Identifying a crystal with the target density among crystals of space group P4/nmm

The aim is to find, among 10 crystals of space group P4/nmm, a crystal whose density is within 0.200 g/cm³ of 4.334 g/cm³. Each candidate is calculated in turn with PBEsol in VASP.

The table gives the known mean atomic mass of each candidate.

| candidate | mean atomic mass (u) |
|---|---|
| In2AsF | 81 |
| GeSeO | 56 |
| InBi | 162 |
| In2SbF | 93 |
| BiClO | 87 |
| PdMoGe | 92 |
| BaSrAl8 | 44 |
| MgCuP | 40 |
| ZrTiSi | 56 |
| NaHgSb | 115 |

Since earlier results for crystals of space group P4/nmm show that a higher mean atomic mass mostly goes with a higher density, the choice follows this trend.

For the first candidate, In2SbF, the density is 6.425 g/cm³. The value exceeds the target, so GeSeO, with a lower mean atomic mass of 56 u, comes next and gives 4.927 g/cm³. A linear estimate from the last two results places the target at a mean atomic mass of about 41 u. The closest remaining candidate is MgCuP, at 40 u, which gives 4.448 g/cm³. It is thus the crystal sought, identified after three runs.